Target: a bulk modulus of 27 GPa, tolerance 6 GPa, among 13 crystals of space group Amm2 that contain arsenic. The calculations use SevenNet-l3i5 in SevenNet and treat one candidate at a time.

Earlier calculations give the mean nearest-neighbour distance of each candidate:

| candidate | mean nearest-neighbour distance (Å) |
|---|---|
| MnCu7As4 | 2.5014 |
| CdGeAs2 | 2.5169 |
| Sc2AlGaAs4 | 2.5518 |
| Al3InAs3P | 2.4601 |
| AlIn3As3P | 2.5391 |
| Mn3Fe2RuAs3 | 2.4234 |
| Al10GaInAs12 | 2.4894 |
| Mn3FeRu2As3 | 2.4368 |
| Ga4Bi3As | 2.6438 |
| Al4SbAs3 | 2.5238 |
| Mg14SiAs | 2.9717 |
| Ba2AlAs | 3.0935 |
| HfCo3Ir3As4 | 2.4163 |

For crystals of space group Amm2 that contain arsenic, earlier results link a larger mean nearest-neighbour distance to a lower bulk modulus in most cases. The search uses this to pick candidates.

The candidate Al10GaInAs12 goes first and gives 63 GPa. The result exceeds the target. We move to a larger mean nearest-neighbour distance and pick Ga4Bi3As (2.6438 Å), which gives 34 GPa. Since the value is too high, we choose Mg14SiAs, whose mean nearest-neighbour distance is larger at 2.9717 Å. Its result is 34 GPa. The value is too high. Next comes Ba2AlAs, with a larger mean nearest-neighbour distance of 3.0935 Å, and it gives 23 GPa. The result matches the target of 27 GPa within the tolerance. This is the crystal the search looks for.